The target was a mean nearest-neighbour distance of 2.374 Å, within 0.030 Å. The candidates were 14 crystals of space group P4/mmm. I calculated one at a time, with rVV10 in VASP 6.6.1. Each candidate's mean atomic mass was already available:

| candidate | mean atomic mass (u) |
|---|---|
| Mg3BN3 | 17.96 |
| ZnO | 40.69 |
| HgPb3O4 | 110.77 |
| HfNbN2 | 74.85 |
| Al4Ni3Ru | 48.13 |
| MgCl2 | 31.74 |
| Al4Ni3Pd | 48.80 |
| ZnPb3O4 | 93.87 |
| Hg2SeS | 128.05 |
| MgO | 20.15 |
| Al4Ni3Rh | 48.36 |
| MnCl2 | 41.95 |
| Al4Ni3Ag | 48.98 |
| CdSnS2 | 73.81 |

The choice follows a trend seen for crystals of space group P4/mmm: where the mean atomic mass is higher, the mean nearest-neighbour distance is mostly larger too.

1. I started with MgO, which gave 2.000 Å.
2. The value was too low, so the next candidate needed a higher mean atomic mass. Al4Ni3Ag has 48.98 u. Its result was 2.547 Å.
3. From the last two results, a linear estimate suggests a mean atomic mass of about 39.86 u. So I ran ZnO, whose mean atomic mass of 40.69 u is closest. That gave 2.027 Å.
4. A straight line through the last two results puts the target at a mean atomic mass of about 46.22 u. Of those left, Al4Ni3Ru comes nearest, at 48.13 u. It gave 2.530 Å.
5. Too high. Next was MnCl2, with a lower mean atomic mass of 41.95 u. The result was 2.375 Å.

This one fits, so I stopped here.